Using r2SCAN in the unnamed code, we look for the biaxial strain in the (11-20) plane at which MgCN2 (R-3m) has a volume per atom of 10.793 Å³, give or take 0.010 Å³. The settings we can compute are limited to -1.5, -1, -0.5 and 0 %.

To begin with, we calculate at 0 % and get 10.861 Å³. With the value too high at this point, the physics helps: stretching a crystal usually gives it more volume. Following that, the next setting is -1 %, which gave 10.720 Å³. Following a straight line through the last two runs, the target falls at about -0.48 %. So the next run is at -0.5 %, the nearest available setting, giving 10.790 Å³. This meets the target of 10.793 Å³ within the tolerance, so no further runs are needed.